We want to find the strain along [0001] under uniaxial stress at which LaInO3 (R-3c) attains a density of 6.79 g/cm³, to within 0.01 g/cm³. This is done with a series of calculations using PBE in SIESTA. The settings available for the runs are limited to -2, -1, 0, +1 and +2 %.

We begin at −1 %, where the calculation yields 6.87 g/cm³.

The result up to this point is too high. It is known that stretching a crystal usually lowers its density, so the setting has to be shifted accordingly, and with +1 % the calculation gives 6.79 g/cm³.

With this result inside the tolerance, the search stops, having taken two runs in total.